Searching crystals that contain gallium for a target minimum direct gap

Which of 17 crystals that contain gallium has a minimum direct gap of 1.061 eV, within 0.100 eV? The minimum direct gap is calculated for one candidate at a time. The calculations use PBEsol in the unnamed code.

We start from known values. Earlier calculations give the volume per atom of all candidates, listed here.

| candidate | structure | volume per atom (Å³) |
|---|---|---|
| LaLuGa2O6 | I-42m | 11.13 |
| Ga3AlAs4 | Amm2 | 22.70 |
| LiGaSeS | I2_12_12_1 | 21.25 |
| YGa4N5 | C2/m | 10.48 |
| ScGaO3 | R3c | 10.58 |
| Ga4In3P7 | R3m | 22.34 |
| Zn2GaAgSe4 | I-42m | 23.29 |
| Sc2GaInO6 | P-6m2 | 11.92 |
| GaCd2AgSe4 | I-42m | 26.17 |
| Ga2Ag2TeSe3 | C2 | 25.60 |
| GaIn3O6 | R3 | 11.91 |
| AlGa2InO6 | R3 | 10.13 |
| ZnGa2GeN4 | I-42m | 11.33 |
| NbGaO4 | Cmmm | 10.89 |
| AlGa3In2As6 | Cm | 24.44 |
| GaAlSb2 | R3m | 28.87 |
| Ga3InP4 | Cm | 21.37 |

Earlier results for crystals that contain gallium show a trend. Those with a larger volume per atom mostly have a smaller minimum direct gap. This guides the choice.

The first candidate is Zn2GaAgSe4. Its minimum direct gap comes out at 0.689 eV. The result is below the target. A crystal with a smaller volume per atom is needed. LiGaSeS has a volume per atom of 21.25 Å³, and it gives 2.542 eV. Draw a straight line through the last two results. It reaches the target near a volume per atom of 22.88 Å³. The closest remaining candidate is Ga3AlAs4, with 22.70 Å³. Its result is 0.644 eV. The last two results define a straight line. That line meets the target at a volume per atom near 22.38 Å³. So Ga4In3P7 is next, at 22.34 Å³. It yields 0.757 eV. The value falls short. So the search moves to a smaller volume per atom. Next is Ga3InP4, with 21.37 Å³. It yields 1.000 eV. This crystal meets the target of 1.061 eV. The search is complete.